Finding the share of Se replaced by S that gives W3TeSe5 (single layer) the wanted lattice parameter a

The goal is a lattice parameter a of 3.3054 Å for W3TeSe5 (single layer), within 0.0050 Å. We change the share of Se replaced by S and calculate the lattice parameter a with PBEsol, using GPAW 26.7.0. You can run the calculation at 0, 40, 60, 80 and 100 %, but at no other setting.

At 60 %, the first run gives 3.2437 Å. This is too low. One run does not show which way to go. So we make a second run at 0 %. It gives 3.3064 Å. The result is within the tolerance. The search is done. An interpolation between the runs puts exactly 3.3054 Å at about 1.0 %.